Using LDA in VASP, we calculate the formation energy of 14 crystals that contain titanium one by one until a value of -3.494 eV/atom, within 0.100 eV/atom, is found. As a starting point, earlier calculations supply the mean nearest-neighbour distance of each candidate, summarised below.

```
candidate                  mean nearest-neighbour distance (Å)
LaYTi2O6 (P-3m1)                                        2.0149
TiRuPb2O6 (P4/mmm)                                      2.0933
ZrTi3Si4 (Pmm2)                                         2.5834
ZrHf2Ti2N5 (R3m)                                        2.1707
SrTiO3 (cubic perovskite)                               2.0908
TiIrRu2O8 (Cmm2)                                        1.9303
HfTiGe2 (P-6m2)                                         2.7232
TiV2N (P4/nmm)                                          2.0890
Ti3Ga3In2 (P-6m2)                                       2.7374
Ti5AlRuC3 (R3m)                                         2.2048
TiMo (CsCl type)                                        2.6838
EuTiO3 (I4/mcm)                                         2.0462
Ti5Si3 (P6_3/mcm)                                       2.5240
TiSi2C3 (P3m1)                                          1.9010
```

We know from earlier results that, within crystals that contain titanium, a larger mean nearest-neighbour distance usually comes with a higher formation energy, and we let this guide the choice.

We begin with Ti3Ga3In2, whose formation energy comes out at -0.252 eV/atom. We are above the target, so a crystal with a smaller mean nearest-neighbour distance comes next. For LaYTi2O6, with 2.0149 Å, the value is -3.526 eV/atom. This is close enough to the target of -3.494 eV/atom, so this is the crystal we set out to find.